Here is how I looked for the pressure that brings the mean nearest-neighbour distance of VInSnC (P3m1) to 2.1517 Å, within 0.0006 Å. All runs used PBE in Quantum ESPRESSO. For the setting itself, the options are limited to 0, 0.5, 1, 1.5 and 2 GPa.

Starting at 0 GPa, the calculation gave 2.1591 Å. With the current value too high, and given that pressure usually brings the atoms closer together, the sensible next step was 1 GPa. It produced 2.1534 Å. The last two runs, joined by a straight line, point to roughly 1.30 GPa. I used 1.5 GPa, the closest available, and it gave 2.1504 Å. Neither of the adjacent settings 1 GPa and 1.5 GPa gets within the tolerance, although 2.1517 Å lies between what they give. The best of them is 1.5 GPa, with 2.1504 Å. By linear interpolation the target would be reached at about 1.28 GPa, which is not one of the available settings.